There are 9 crystals that contain lutetium to choose from. We want one with a formation energy of -1.1059 eV/atom, give or take 0.1000 eV/atom. Each candidate is calculated in turn with vdW-DF-C09 in SIESTA 5.4.2.

The mean nearest-neighbour distance of every candidate is already known from earlier calculations. Here they are.

```
candidate                  mean nearest-neighbour distance (Å)
Lu2VAsS8 (I-4m2)                                        2.2820
LuAsS4 (I4_1/amd)                                       2.3428
LuAlO3 (R3c)                                            1.9443
Lu2O3 (P-3m1)                                           2.2176
LuGaO3 (cubic perovskite)                               2.0521
LuVS4 (I4_1/amd)                                        2.2294
LuYGa2In4 (Pmm2)                                        3.0978
LuVS6 (Pm)                                              2.2964
LaLuAl2O6 (R3)                                          1.9811
```

A rule of thumb guides the next pick. In earlier results for crystals that contain lutetium, those with a larger mean nearest-neighbour distance mostly have a higher formation energy.

LuAsS4 comes first. It gives -0.8984 eV/atom.

That is too high. So the next crystal should have a smaller mean nearest-neighbour distance. We pick LuVS6, with 2.2964 Å. It gives -1.1236 eV/atom.

The result is within the tolerance of the target value. This crystal is the answer.